### Selecting a crystal from crystals of the WC type by its maximum zone-centre phonon frequency without LO shift

This search looks among 9 crystals of the WC type for one whose maximum zone-centre phonon frequency without LO shift equals 378.8 cm⁻¹, within 20.0 cm⁻¹. Candidates are calculated one after the other with PBEsol in the unnamed code.

Earlier calculations provide the bulk modulus for every candidate, as shown in the following table.

\begin{tabular}{lr}
\hline
candidate & bulk modulus (GPa) \\
\hline
AuRu & 245.5 \\
TaN & 363.8 \\
CuAg & 136.1 \\
AuPt & 225.5 \\
CuIr & 266.8 \\
LaLu & 34.6 \\
CoCu & 196.8 \\
CuRh & 221.8 \\
WC & 409.5 \\
\hline
\end{tabular}

In earlier results for crystals of the WC type, the maximum zone-centre phonon frequency without LO shift mostly rises with the bulk modulus, so that a higher bulk modulus goes with a higher maximum zone-centre phonon frequency without LO shift. The candidates are chosen accordingly. The first calculation is for WC. Its maximum zone-centre phonon frequency without LO shift comes out as 621.7 cm⁻¹. The last result exceeds the target, so CuIr is calculated next, with a lower bulk modulus of 266.8 GPa. It gives 249.2 cm⁻¹. To bring the value up, the next candidate should have a higher bulk modulus. The choice is TaN, at 363.8 GPa, which gives 554.7 cm⁻¹. At this point the workflow stops. The rule used to choose candidates, together with the results gathered, places the wanted bulk modulus between 266.8 GPa and 363.8 GPa. None of the candidates not yet computed has a value in that interval, so no further run is started. The nearest result was that of CuIr, 249.2 cm⁻¹.